At which biaxial strain in the (001) plane does the in-plane stress of Hg8Te7Se (Pmm2) come to 0.92 GPa, within 0.10 GPa? We answer this with Stillinger-Weber calculations in LAMMPS 22 Jul 2025. We can run the calculation at -2.4, -1.2, +1.2 and +2.4 %, and at no other setting.

A run at -1.2 % comes first. It returns -0.61 GPa. The value so far is too low. We know that more stretching needs more tensile stress. The next setting is therefore +1.2 %. It gives 0.57 GPa. A straight line through the last two runs reaches the target at about +1.9 %. The nearest available setting is +2.4 %. It gives 1.12 GPa. Setting +1.2 % and setting +2.4 % sit next to each other. Their results enclose 0.92 GPa. Neither is within the tolerance. We report +2.4 %, which gives 1.12 GPa. The target would be reached at about +2.0 % by linear interpolation.

Each run described above appears once in the next table. The rows follow the order of the calculations.

\begin{tabular}{lr}
\hline
strain (\%) & in-plane stress (GPa) \\
\hline
-1.2 & -0.61 \\
1.2 & 0.57 \\
2.4 & 1.12 \\
\hline
\end{tabular}